Among 9 crystals that contain tantalum, I wanted to find one with a formation energy of −2.670 eV/atom, allowing 0.100 eV/atom. Rather than calculating all of them, I computed the formation energy with PBEsol in GPAW 26.7.0 for one candidate after another.

Earlier calculations provide the mean nearest-neighbour distance of every candidate, and I collect them here.

| candidate | structure | mean nearest-neighbour distance (Å) |
|---|---|---|
| TaVSe5 | I4mm | 2.3351 |
| TiTaAl2 | Amm2 | 2.7985 |
| Ti4Ta2WMoSi8 | Amm2 | 2.6060 |
| Ba2ScTaO6 | Fm-3m | 2.1900 |
| K3Ta2NbO9 | P4/mmm | 2.1563 |
| Ta2W4CN5 | Cm | 2.1783 |
| SrCaTa2O6 | Imm2 | 2.1124 |
| Ta6AlSiC4 | P-6m2 | 2.2800 |
| Zr2TaC2 | P6_3/mmc | 2.2269 |

Among crystals that contain tantalum, a larger mean nearest-neighbour distance has mostly gone together with a higher formation energy in earlier results, and I let this guide my choice.

1. I began with SrCaTa2O6, for which the formation energy comes out as −2.907 eV/atom.
2. As the value is too low, I went on to K3Ta2NbO9, whose mean nearest-neighbour distance of 2.1563 Å is larger. The calculation gives −2.684 eV/atom.

This crystal is the one sought, and two runs were enough to find it.